For Si (diamond), we search for the thickness of a hydrogen-capped film with (001) faces that brings the band gap to 1.49 eV, accepting any result within 0.05 eV. All runs use HSEsol in VASP. All calculations start from structures previously relaxed with PBE. Runs are available at 5.5, 9.6, 13.7 and 17.8 Å and at no other settings.

The search opens with a run at 9.6 Å, which gives 1.94 eV. The result is too high, but a single run says nothing about which way to go. A second run at 5.5 Å gives 2.71 eV. Since the last step took us away from the target, the next setting is 13.7 Å, on the other side. It gives 1.61 eV. The result moved the right way but is still short of the target, so we go on to 17.8 Å, which gives 1.48 eV. With this result inside the tolerance, we stop after four runs.